What strain along [100] under uniaxial stress brings MgZnO2 (P4/mmm) to the wanted band gap

At which strain along [100] under uniaxial stress does the band gap of MgZnO2 (P4/mmm) reach 1.732 eV, within 0.010 eV? Calculations with LDA in VASP answer this. Runs are possible at -1, 0, +1 and +2 % and at no other setting.

We start at 0 %. The result is 1.758 eV. The value lies above the target, but from one run we cannot tell which way to move. A run at −1 % gives 1.809 eV.

The direction was wrong, so we go to the other side and run at +1 %. The result is 1.701 eV. The closest result is the one for 0 %, at 1.758 eV, but it is still outside the tolerance. The target of 1.732 eV lies between the results for the neighbouring settings 0 % and +1 %, and a straight line between those two results reaches it at about +0.5 %.